# Finding the biaxial strain in the (001) plane at which Al4Ni3Pt (P4/mmm) has a given volume per atom

Find the biaxial strain in the (001) plane for which the volume per atom of Al4Ni3Pt (P4/mmm) equals 12.669 Å³, within 0.006 Å³. The calculations use MACE-MPA-0 and run in MACE 0.3.16. A calculation is possible at 0, +0.8, +1.6 and +2.4 %, but at no other setting.

At 0 %, the first calculation gives 12.634 Å³. We have a value that is too low. It is known that stretching a crystal usually gives it more volume. This points to +0.8 % as the next setting. That run gives 12.672 Å³. That is within the tolerance, and no further run is needed.